### Finding the biaxial strain in the (001) plane that gives Ba2HfTiO6 (P4mm) a set minimum direct gap

Which biaxial strain in the (001) plane gives Ba2HfTiO6 (P4mm) a minimum direct gap of 4.261 eV, within 0.010 eV? Runs with HSE06 in VASP 6.6.1 settle it. Structures were relaxed beforehand with PBEsol. Runs can be done only at -3.6, -2.4, -1.2 and 0 %.

Starting point: −2.4 %, giving 4.184 eV. The value falls short of the target. To find the direction, a second run is made at −1.2 %. It gives 4.111 eV. The linear estimate from the last two runs is about −3.7 %, so the next run is at −3.6 %, the closest available setting: 4.262 eV. The result is close enough to 4.261 eV, and the search ends here.

All runs described above appear below in the order in which they were carried out.

| strain (%) | minimum direct gap (eV) |
|---|---|
| −2.4 | 4.184 |
| −1.2 | 4.111 |
| −3.6 | 4.262 |